**Ga3InN4 (P3m1): the share of In replaced by Al required for a specified lattice parameter a**

Calculations with PBEsol in VASP 6.6.1 were used to establish the share of In replaced by Al at which Ga3InN4 (P3m1) attained a lattice parameter a of 3.166 Å, with a tolerance of 0.005 Å. The grid of settings comprised 0, 33.3, 66.7 and 100 % only.

The first run, at 66.7 %, gave 3.198 Å.

Since the value was above the target and one run gave no indication of direction, a second calculation was performed at 33.3 %, yielding 3.232 Å.

The straight line through the previous two runs crossed the target at about 98 %. At 100 %, the setting nearest to this, the value was 3.164 Å.

This was within the tolerance, and the search ended.